We searched for the biaxial strain in the (001) plane at which the density of Sc2AsPO8 (I-4m2) equals 3.909 g/cm³ to within 0.008 g/cm³. All runs used PET-OMat-S as implemented in UPET 0.3.1. No setting other than -1.5, -0.75, 0, +0.75 and +1.5 % is accessible to the calculations.

The initial run at 0 % resulted in 3.924 g/cm³.

So far the result is too high. It is known that stretching a crystal usually lowers its density. The search therefore moves to +1.5 %. There the value is 3.842 g/cm³.

Since the results at 0 % and +1.5 % bracket the target, we next ran at +0.75 %, which lies between them, and obtained 3.883 g/cm³.

The search ends without a suitable setting. The neighbouring settings 0 % and +0.75 % bracket the target of 3.909 g/cm³. Both results lie outside the tolerance. The nearer result is 3.924 g/cm³, obtained at 0 %. Linear interpolation places the target at about +0.27 %.